We seek, among 10 crystals that contain calcium, a crystal whose formation energy equals -0.6255 eV/atom to within 0.0600 eV/atom, calculating the formation energy of each candidate in turn with CP2K 2026.2 using LDA.

Previous calculations have established the mean nearest-neighbour distance for each candidate, and the table that follows gathers these results.

```
candidate	structure	mean nearest-neighbour distance (Å)
Rb2CaSnBrCl5	Amm2	2.808
CaIn2O4	spinel	2.192
Ca6BiSbN2	Fm-3m	2.590
Ca2AlSb	Amm2	2.948
CaCdC2O6	R-3	1.489
Ca3SO6	P2_1/m	1.850
CaIn	I4/mmm	3.204
CaCN2	R-3m	1.526
Ca3Mg3N4	C2	2.160
CaMg2BiAs	P3m1	2.797
```

For crystals that contain calcium, earlier results show that the mean nearest-neighbour distance and the formation energy mostly rise together, with a larger mean nearest-neighbour distance usually coinciding with a higher formation energy, and the search made use of this.

Beginning with Ca3Mg3N4, one obtains a formation energy of -0.9032 eV/atom.

Too low a result leads next to CaIn2O4, whose mean nearest-neighbour distance of 2.192 Å is larger, and the calculation gives -2.2357 eV/atom.

Against expectation, CaIn2O4 takes the search further from the target, showing that the mean nearest-neighbour distance does not account for everything. Because the last value is too low, CaIn is chosen next for its larger mean nearest-neighbour distance of 3.204 Å, yielding -0.5789 eV/atom.

This crystal is therefore the one that was sought, and the search ended there.